For ZrB (rock salt), the volume per atom is varied until the pressure is within 0.2 GPa of -3.1 GPa. All runs use PBE+D3(BJ) in VASP. Runs exist for 14.359, 14.374, 14.646 and 14.82 Å³ only. Other settings are not covered.

Starting value: 0.1 GPa at 14.359 Å³. Value so far: too high. Physically, a smaller volume means a higher pressure. The search therefore moves to 14.646 Å³, with the result -3.1 GPa. This value meets the target within the tolerance, and the search is finished after two runs.